The task is to find the strain along [0001] under uniaxial stress at which the volume per atom of SiC (P6_3mc) reaches 10.436 Å³, within 0.006 Å³. We answer this with PBEsol calculations in VASP 6.6.1. Runs can only be done at the following settings: -0.5, 0, +0.5 and +1 %.

At 0 %, our first calculation gives 10.351 Å³. It helps to remember that stretching a crystal usually gives it more volume. Our value is too low, so +0.5 % is the next setting on the right side, and it gives 10.393 Å³. A linear estimate from the last two runs points to about +1.01 %. We take +1 %, the closest available setting, and get 10.435 Å³. The result lies within the tolerance, which completes the search.